Adjustment of biaxial strain in the (001) plane to obtain a given strain normal to the plane in Fe3Ni5 (Pmm2)

Calculations with PET-OMat-S in UPET are used to identify the biaxial strain in the (001) plane that brings the strain normal to the plane of Fe3Ni5 (Pmm2) to 0.56 %, within 0.07 %. The set of permitted settings comprises -1, -0.5, +0.5 and +1 % and nothing beyond these.

The starting point is -1 %, which gives 0.73 %.

It is known that a crystal that is stretched in a plane usually gets thinner across it. As the value at this stage is too high, the search proceeds to -0.5 %, which gives 0.36 %.

Although the results for the adjacent settings -1 % and -0.5 % enclose the target of 0.56 %, both lie outside the tolerance. Of the two, -1 % gives the closer value, 0.73 %. On a linear interpolation the target would be reached at about -0.77 %.